This search covers 11 films that contain aluminium. The aim is an electron affinity of 3.90 eV, within 0.07 eV, calculated with PBE+D3(BJ) in VASP 6.6.1, one crystal after another. The structures come from an earlier relaxation with PBE, a different method from the one used here.

Earlier calculations give the band gap for each candidate, listed in the table below.

\begin{tabular}{lrrr}
\hline
candidate & crystal structure & film & band gap (eV) \\
\hline
AlGa2P3(010) & Imm2 & 5.8 Å & 0.48 \\
AlInO3(001) & C2/m & 5.9 Å & 1.03 \\
CaAl2SiPb(11-20) & P3m1 & 4.3 Å & 0.75 \\
AlN(10-10) & wurtzite & 10.8 Å & 2.62 \\
AlBiO3(11-20) & R3c & 10.8 Å & 2.37 \\
AlGaPN(11-20) & R3m & 8.7 Å & 0.27 \\
ZnAlInO4(11-20) & R3m & 8.2 Å & 1.64 \\
Al2InP3(100) & Cmc2\_1 & 12.0 Å & 1.79 \\
Al2InSbP2(010) & – & 12 Å, Sb at the surface & 0.31 \\
AlGa2SbAs2(11-20) & P3m1 & 8.3 Å & 0.93 \\
Al2GaAs3(100) & Imm2 & 4.1 Å & 1.82 \\
\hline
\end{tabular}

Among films that contain aluminium, a larger band gap mostly goes with a smaller electron affinity, according to earlier results. The search uses this to pick candidates.

The calculation for AlN(10-10), our first pick, gives 3.01 eV.

Since the value is too low, we try ZnAlInO4(11-20), which has a smaller band gap (1.64 eV). Result: 4.42 eV.

A straight line through the last two results puts the target at a band gap of about 2.00 eV. Of the candidates left, Al2GaAs3(100) comes nearest (1.82 eV) and gives 3.67 eV.

We fit a straight line to the last two results and find a band gap of about 1.76 eV. Among the rest, Al2InP3(100) (1.79 eV) is nearest. It gives 3.93 eV.

This is the crystal we want, and the search ends.